### The pressure at which NbMoN2 (P-6m2) attains a chosen volume per atom

We ask at which pressure the volume per atom of NbMoN2 (P-6m2) reaches 10.35 Å³, within 0.01 Å³, and answer this with MACE-MPA-0 calculations in MACE 0.3.16. Runs are available at 0, 2.5, 5, 7.5 and 10 GPa and at no other settings.

A first run at 0 GPa returns 10.57 Å³. The value so far is too high. Since pressure lowers the volume per atom, the next run moved to 5 GPa, which gave 10.42 Å³. The linear estimate based on the last two runs is about 7.3 GPa. Running at 7.5 GPa, the nearest setting on offer, gives 10.35 Å³. The result falls within the tolerance, so this setting is the one we keep.